### Finding the strain along [110] under uniaxial stress at which SiO2 (rutile) reaches a target transverse strain

Goal: find the strain along [110] under uniaxial stress that gives SiO2 (rutile) a transverse strain of -0.106 %, to within 0.020 %. Method: PET-OMAD-S in UPET 0.3.1. The available settings are -2, -1, +1 and +2 %. No other values can be run.

First run: -2 %. Result: 0.211 %. The current result is too high. We know that a crystal that is stretched in one direction usually shrinks across it. So we move to -1 %. The result there is 0.100 %. From the last two runs, a linear estimate gives about +0.9 %. The closest setting we can use is +1 %. This gives -0.093 %. This meets the target of -0.106 %. The search took three runs.

The table sums up the runs. The rows follow the order of calculation.

```
strain (%)  transverse strain (%)
-2                          0.211
-1                          0.100
1                          -0.093
```